Our target is a maximum zone-centre phonon frequency without LO shift of 367 cm⁻¹, within 20 cm⁻¹, among 13 crystals of space group P-6. The maximum zone-centre phonon frequency without LO shift is calculated one crystal at a time with PET-OMat-S in UPET. Earlier calculations give us the bulk modulus of every candidate, listed below.

```
candidate,bulk modulus (GPa)
NbVC2,234.1
Ir3Mo3SiGe2,231.6
HfTi5O6,214.6
Ca3Ag3SbP2,58.1
HfMoN2,273.8
TaNb2Cr3C6,260.1
HfWN2,282.5
Ni6SiGe2,174.8
Nb3Co3Si2Ge,193.6
Ta2VC3,246.9
HfNbN2,253.7
Ru4SiGe,220.0
HfCrN2,227.3
```

Among crystals of space group P-6, a higher bulk modulus mostly goes with a higher maximum zone-centre phonon frequency without LO shift, according to earlier results. That helps us pick the next candidate. Our first calculation, for TaNb2Cr3C6, gives 757 cm⁻¹. That is too high, so next we take a crystal with a lower bulk modulus: Nb3Co3Si2Ge, whose bulk modulus is 193.6 GPa. It gives 408 cm⁻¹. Drawing a straight line through the two latest results, we expect the target near a bulk modulus of 185.8 GPa. We take Ni6SiGe2 (174.8 GPa) and get 378 cm⁻¹. That matches 367 cm⁻¹ within the tolerance, so this crystal is our answer.